Target: a mean nearest-neighbour distance of 2.7727 Å, within 0.0300 Å. Candidates: 15 crystals of space group R3m. Method: r2SCAN in VASP 6.6.1, one crystal per run.

For each candidate the mean atomic mass is known in advance. The values are as follows.

```
candidate     mean atomic mass (u)
Al5As4P                         47
Cd2Hg2Te3Se                    136
NbWSiC                          79
AlGa4Sb5                        91
Al5AsP3N                        32
MgAlGaSe4                       62
BSbAsP                          60
Co2Ni2PtSi10                    47
In5Sb4As                       114
AlGa3SbAs3                      73
TiTaNb2Ru8                     102
Al3B2As2N3                      29
AlGa4P3N2                       43
Zn2GaCuSe4                      72
RbGeI3                         108
```

In earlier results for crystals of space group R3m, candidates with a higher mean atomic mass mostly showed a larger mean nearest-neighbour distance. That trend guides the selection here.

Run 1: MgAlGaSe4, giving 2.4719 Å. That is below the target, so the next candidate should have a higher mean atomic mass: TiTaNb2Ru8, whose mean atomic mass is 102 u. It gives 2.6728 Å. A straight line through the last two results suggests a mean atomic mass near 122 u. In5Sb4As, at 114 u, is the nearest remaining candidate and yields 2.7781 Å. That result is within the tolerance, so this crystal is the one sought.